My aim in this section is to find the pressure at which Os2B3C (Pmn2_1) attains a lattice parameter b of 8.244 Å, to within 0.003 Å. The calculations were done with MACE-MPA-0, using MACE 0.3.16. Calculations are available only at the following settings: 0, 4, 8 and 12 GPa.

I started the search at 8 GPa, where the value comes out as 8.222 Å. It is known that pressure usually shortens the lattice parameters. With the current value too low, this points me towards 0 GPa, where the result is 8.263 Å. A linear estimate from the last two results places the target near 3.7 GPa. I therefore ran at 4 GPa, the closest setting available, which gives 8.242 Å. This lies within the tolerance of the target, so I end the search here, after three runs.